# Searching crystals that contain phosphorus for a given maximum zone-centre phonon frequency without LO shift

We want to find, among 10 crystals that contain phosphorus, one with a maximum zone-centre phonon frequency without LO shift of 375 cm⁻¹ (within 5 cm⁻¹). Each candidate is calculated in turn using SevenNet-0 in SevenNet 0.13.0.

For each candidate we already have the mean nearest-neighbour distance from earlier calculations:

```
candidate  structure  mean nearest-neighbour distance (Å)
Al2CuPSe2      I-4m2                                2.405
Sc8P3I3         C2/m                                2.687
Co4GeP         P-6m2                                2.330
LaP        rock salt                                3.024
AlIn2AsP2       P3m1                                2.492
TaNb2P3        P-3m1                                2.531
Al3P2N          P3m1                                2.128
NaLaCd4P4       P2/m                                2.700
BaFe2AsP        I4mm                                2.455
AlGaInP3          Cm                                2.410
```

Earlier results show that, for crystals that contain phosphorus, those with a larger mean nearest-neighbour distance mostly have a lower maximum zone-centre phonon frequency without LO shift. The choice of candidates follows this.

Starting with Sc8P3I3, the calculated maximum zone-centre phonon frequency without LO shift is 310 cm⁻¹.

The value is below the target. A crystal with a smaller mean nearest-neighbour distance is needed, so I took TaNb2P3 (mean nearest-neighbour distance of 2.531 Å), and it gives 322 cm⁻¹.

That is too low, so the next candidate should have a smaller mean nearest-neighbour distance: AlGaInP3, with 2.410 Å. It gives 386 cm⁻¹.

From a straight line through the two most recent results, the target should sit at a mean nearest-neighbour distance of about 2.431 Å. The best match left is BaFe2AsP at 2.455 Å, giving 342 cm⁻¹.

To sum up the four runs: the results and the search rule point to a mean nearest-neighbour distance somewhere between 2.410 Å and 2.455 Å for the crystal we want. Looking through the candidates not yet tried, none has a mean nearest-neighbour distance in that interval. The best result so far remains 386 cm⁻¹, for AlGaInP3.